**Searching crystals that contain hafnium for a wanted formation energy**

Here we search 14 crystals that contain hafnium for a formation energy of -3.421 eV/atom. The tolerance is 0.100 eV/atom. We calculate one candidate after the other with PBE in VASP 6.6.1. First, the mean nearest-neighbour distance of every candidate. Earlier calculations give these values:

<table>
<tr><th>candidate</th><th>mean nearest-neighbour distance (Å)</th></tr>
<tr><td>Hf2SiC (R-3m)</td><td>2.4142</td></tr>
<tr><td>ZrHfO4 (P2_1/c)</td><td>2.0969</td></tr>
<tr><td>Hf2Nb4B4C (C2)</td><td>2.2534</td></tr>
<tr><td>BaSrHfSnO6 (P4/n)</td><td>2.2093</td></tr>
<tr><td>SrZrHfSnO6 (R3m)</td><td>2.1292</td></tr>
<tr><td>HfTa2V4N7 (C2/m)</td><td>2.0523</td></tr>
<tr><td>HfTa2C3 (P-3m1)</td><td>2.2558</td></tr>
<tr><td>HfFe (WC type)</td><td>2.6733</td></tr>
<tr><td>Zr2Hf4NbN7 (C2/m)</td><td>2.2330</td></tr>
<tr><td>ZrHfGe2O8 (I-4)</td><td>1.8530</td></tr>
<tr><td>Zr3Hf3Al6C10 (P3m1)</td><td>2.1438</td></tr>
<tr><td>HfCrC (Pnma)</td><td>2.0660</td></tr>
<tr><td>Hf2TiMoSi4 (Pmmm)</td><td>2.6083</td></tr>
<tr><td>HfTi2TaO8 (Pmmm)</td><td>2.0137</td></tr>
</table>

Among crystals that contain hafnium, a larger mean nearest-neighbour distance mostly goes with a higher formation energy, according to earlier results. That helps us pick the next candidate.

Our first calculation is for BaSrHfSnO6. It gives -2.816 eV/atom. Too high. The next candidate should have a smaller mean nearest-neighbour distance. We choose ZrHfO4, whose mean nearest-neighbour distance is 2.0969 Å, and get -3.480 eV/atom. That is close enough to -3.421 eV/atom. This crystal is the one we wanted.